### Finding the biaxial strain in the (0001) plane that gives ScGaCu2O4 (P-3m1) a chosen density

The biaxial strain in the (0001) plane is adjusted until the density of ScGaCu2O4 (P-3m1) lies within 0.020 g/cm³ of 5.259 g/cm³. Each run uses PBEsol as implemented in VASP 6.6.1. Each calculation must use one of the settings -3, -1.5, 0, +1.5 and +3 %. Settings outside this list are not available.

A first calculation is made at 0 %. It yields 5.383 g/cm³. The value obtained so far was too high. It is known that stretching a crystal usually lowers its density. The next run therefore used +1.5 %, on the side this points to. It gave 5.264 g/cm³. This value is within the tolerance. The search ends after two runs.